### Searching among crystals that contain iron for a chosen formation energy

Calculations with PBEsol in VASP 6.6.1 are used to identify which of 10 crystals that contain iron reaches a formation energy of -2.249 eV/atom, within 0.090 eV/atom. The candidates are treated one at a time. For each candidate, the mean atomic mass is available in advance, as shown here.

| candidate | structure | mean atomic mass (u) |
|---|---|---|
| Sr2MnFeO6 | Fm-3m | 38.20 |
| Mn2Fe3Co3 | R-3m | 56.78 |
| KFeF3 | cubic perovskite | 30.39 |
| FeHg13 | C2/m | 190.25 |
| Fe2Co3Pd3 | P4mm | 75.97 |
| MnFeBi2O6 | R-3 | 62.47 |
| FeCoB | Cm | 41.86 |
| MnFe2Pt | I4/mmm | 90.43 |
| Mn3Fe8Co | R32 | 55.88 |
| Fe2Co3Pt3 | P-4m2 | 109.22 |

In crystals that contain iron, as earlier calculations show, a higher mean atomic mass mostly coincides with a higher formation energy. The search takes this tendency as its guide.

Calculated first, FeCoB has a formation energy of -0.347 eV/atom. Since the value is too high, the next candidate should have a lower mean atomic mass. KFeF3, with 30.39 u, gives -2.282 eV/atom. The search is complete: KFeF3 gives -2.282 eV/atom, close enough to -2.249 eV/atom. In total, two runs were needed.